### Selecting from crystals that contain ruthenium by density of states near the Fermi level

The search covers 13 crystals that contain ruthenium, and ends when a candidate with a density of states near the Fermi level of 1.66 states/eV per atom, within 0.04 states/eV per atom, is found. Each PBE calculation is done in Quantum ESPRESSO 7.5. The crystal structures were relaxed beforehand with PBEsol. The mean atomic mass of each candidate is already known and is listed below.

```
candidate           structure  mean atomic mass (u)
BaSrRu2O6                Amm2                 52.31
Co3Ni3Ru2               P-4m2                 69.38
RuBiO3                   P4mm                 71.61
RuGe2                  I4/mmm                 82.11
Ti2RuMo                P4/mmm                 73.19
CoNiCuRu                F-43m                 70.56
NbRu                CsCl type                 96.99
Ru3Sb              Cu3Au type                106.24
SrRu2PbO6                Imm2                 59.30
SrRuO3       cubic perovskite                 47.34
Ti2Ta2NbRu5            P4/mmm                105.59
RuPbP2                    R3m                 92.55
Al2CoRu                P4/mmm                 53.49
```

Among crystals that contain ruthenium, a higher mean atomic mass has mostly gone with a higher density of states near the Fermi level in earlier results. The search uses this to pick the next candidate.

1. First, RuBiO3 is calculated: 0.48 states/eV per atom.
2. The result falls short of the target, so a crystal with a higher mean atomic mass is needed. Ru3Sb, with 106.24 u, gives 1.68 states/eV per atom.

That matches the target of 1.66 states/eV per atom, and the search stops after two runs.